Goal: a density of states near the Fermi level of 0.25 states/eV per atom, within 0.05 states/eV per atom, among 14 films that contain calcium. Method: PBE in the unnamed code, applied to one candidate after another. For each candidate, earlier calculations provide the mean nearest-neighbour distance. These values are collected below.

```
candidate,crystal structure,film,mean nearest-neighbour distance (Å)
CaEuSb4(010),–,"9 Å, Eu at the surface",3.0215
BaCaGa4P4(11-20),P-3m1,5.9 Å,2.4775
CaMn5S6(100),C2/m,11.1 Å,2.4618
CaSb2(010),P2_1/m,10.7 Å,3.0305
Ba6Ca4Pd5O15(100),–,"10 Å, Ca at the surface",2.1908
BaCa5(010),C2/m,12.0 Å,3.9390
Ca3Cu2Cl2O4(101),I4/mmm,11.4 Å,2.2159
CaMgSb4(010),–,"9 Å, Mg at the surface",2.9670
Ba5CaAl4Si4(010),–,"10 Å, Ca at the surface",2.8667
SrCa5(100),C2/m,9.7 Å,3.8593
Ca3Al2GaSb(100),Imm2,8.6 Å,2.8487
CaLaCu4Ge4(010),C2/m,6.3 Å,2.5660
CaGa2(11-20),P6_3/mmc,9.0 Å,2.7907
CaSi2(11-20),R-3m,3.9 Å,2.5224
```

Earlier results for films that contain calcium show a trend. Those with a larger mean nearest-neighbour distance mostly have a higher density of states near the Fermi level. We use this to guide the choice.

1. We calculate SrCa5(100) first. Its density of states near the Fermi level is 1.44 states/eV per atom.
2. The last result is too high. So the next candidate has a smaller mean nearest-neighbour distance: Ba6Ca4Pd5O15(100), at 2.1908 Å. It gives 0.28 states/eV per atom.

This is the crystal we were looking for. Its result matches the target, 0.25 states/eV per atom.